This section searches 8 crystals of space group R3m for a minimum direct gap of 1.113 eV, with a tolerance of 0.030 eV. We compute the minimum direct gap of one candidate after another with PBE+D3(BJ) in CP2K. Earlier calculations give the formation energy of each candidate, as the following table lists.

| candidate | formation energy (eV/atom) |
|---|---|
| AlGaIn2N4 | -0.42 |
| InSe | -0.49 |
| GaAlP2 | -0.52 |
| HgPbTeSe | -0.15 |
| ZnSnSe2 | -0.39 |
| GaInS2 | -0.68 |
| SbAsTe2Se | -0.12 |
| ZnCdSeS | -0.71 |

The choice of the next candidate follows a trend seen in earlier results for crystals of space group R3m: a higher formation energy mostly comes with a smaller minimum direct gap.

The search starts with HgPbTeSe. Its minimum direct gap is 0.538 eV. This result is too low, so we turn to a crystal with a lower formation energy: AlGaIn2N4, whose formation energy is -0.42 eV/atom. It gives 0.280 eV. Here AlGaIn2N4 departs from the expected trend and moves away from the target, so more than the formation energy matters. The search continues. Since the result falls short of the target, the next candidate has a lower formation energy. We take GaInS2 (-0.68 eV/atom) and find 0.912 eV. Since the result falls short of the target, the next candidate has a lower formation energy. We take ZnCdSeS (-0.71 eV/atom) and find 1.119 eV. This crystal matches the target 1.113 eV and ends the search after four runs.